This section finds, by PBEsol calculations in GPAW, the strain along [001] under uniaxial stress at which the volume per atom of LaPt2GeSn (Pmm2) comes within 0.004 Å³ of 20.670 Å³. Calculations are available only at -3, -1.5, 0, +1.5 and +3 %.

Run 1: 0 %, result 20.687 Å³. The result is too high. The next setting, -3 %, was taken on the side indicated by the fact that stretching a crystal usually gives it more volume. It gave 20.637 Å³.

A straight line through the last two runs reaches the target at about -1.0 %. The nearest available setting is -1.5 %, which gives 20.668 Å³. The deviation from the target 20.670 Å³ is within the tolerance, so the search stops here.